# Searching over the share of Li replaced by Zn for a wanted lattice parameter c of LiBi (P4/mmm)

For LiBi (P4/mmm), we want to find the share of Li replaced by Zn at which the lattice parameter c comes to 4.180 Å, within 0.002 Å. We answer this with calculations using PET-OMAD-S in UPET 0.3.1. We cannot choose any setting we like here. The only ones we can run are 0, 6.25, 12.5 and 25 %.

We begin at 25 %. This first run gives 4.124 Å.

A value that is too low at an extreme setting narrows the search a good deal: only the settings on one side are left. Following this, we move on to 6.25 %. The calculation gives 4.180 Å.

This meets the target: at 6.25 %, the value is 4.180 Å, close enough to 4.180 Å. That took two runs.